Finding the strain along [100] under uniaxial stress that gives Si2N2O (Cmc2_1) a target band gap

The aim is to find the strain along [100] under uniaxial stress that brings the band gap of Si2N2O (Cmc2_1) to 5.46 eV, with a tolerance of 0.02 eV. Runs were done with PBE in GPAW 26.7.0. Structural relaxation was done separately with LDA, and the relaxed structures were used as input. The available settings are limited to -2, -1, 0, +1 and +2 %.

A first calculation was made at -1 %, giving 5.40 eV. The value is below the target. Since a single run does not show which way to go, a second one was made at +1 %, giving 5.21 eV. A linear estimate from the last two runs puts the target at about -1.6 %. The closest setting available, -2 %, was used and gives 5.47 eV. The target of 5.46 eV is thus met within tolerance, and the search stops here.